Picking one of the gallium-doped crystals that contain carbon by its change in volume per atom

We want to find, among 10 gallium-doped crystals that contain carbon, one whose change in volume per atom is −0.8 % to within 0.1 %. Each candidate is calculated in turn with r2SCAN in VASP 6.6.1.

For each candidate, the distance to the site's neighbours is known from earlier work, and the table below summarises it.

| candidate | crystal structure | defect | mean distance to neighbours (Å) |
|---|---|---|---|
| MoSi4C5 | P3m1 | Ga-doped, cell of 40 atoms | 2.022 |
| Si2GeC | P3m1 | Ga-doped, cell of 36 atoms | 2.217 |
| Si2Ge3C | P3m1 | Ga-doped, cell of 24 atoms | 2.349 |
| Sr2SiCN4 | C2/m | Ga-doped, cell of 32 atoms | 1.729 |
| ZrC | P6_3mc | Ga-doped, cell of 36 atoms | 2.133 |
| ZrSiC2 | P3m1 | Ga-doped, cell of 32 atoms | 2.109 |
| CdNi3C | Pm-3m | Ga-doped, cell of 40 atoms | 2.576 |
| MgCdC2O6 | R-3 | Ga-doped, cell of 40 atoms | 1.995 |
| B13C2 | R-3m | Ga-doped, cell of 60 atoms | 2.074 |
| TaSiC2 | P6_3mc | Ga-doped, cell of 32 atoms | 2.055 |

Since earlier results for gallium-doped crystals that contain carbon show that those with a larger distance to the site's neighbours mostly have a smaller change in volume per atom, we let the distance to the site's neighbours guide which candidate comes next. Starting with Ga-doped ZrSiC2, the change in volume per atom is 1.4 %. The target lies below this value. The next crystal should have a larger distance to the site's neighbours, and Ga-doped CdNi3C, at 2.576 Å, is chosen. Its result is −0.8 %. This crystal therefore fulfils the search, which ends after two runs.